Search of crystals of space group I-42d that contain selenium for a given lattice parameter a

This search looks for a crystal among 13 crystals of space group I-42d that contain selenium whose lattice parameter a comes to 5.6488 Å, to within 0.0300 Å. Each is calculated in turn with PET-OMat-S in UPET 0.3.1.

Candidates with their known mean atomic mass:

```
candidate  mean atomic mass (u)
AlCuSe2                    62.1
MgZnSe2                    61.9
CuBSe2                     58.1
MgCdSe2                    73.7
ScCuSe2                    66.6
Ga2SiSe                    61.6
HfSe2                     112.1
Zn2SeS                     60.4
Zn2TeSe                    84.3
NaInSe2                    73.9
Mg2SeS                     39.9
LiInSe2                    69.9
InCuSe2                    84.1
```

Among crystals of space group I-42d that contain selenium, earlier results link a higher mean atomic mass to a larger lattice parameter a in most cases. The search uses this to pick the next candidate. Starting point Zn2SeS, result 5.5938 Å. This lies below the target. A crystal with a higher mean atomic mass is tried next: AlCuSe2, at 62.1 u. The result is 5.6462 Å. This crystal is the one the search was looking for.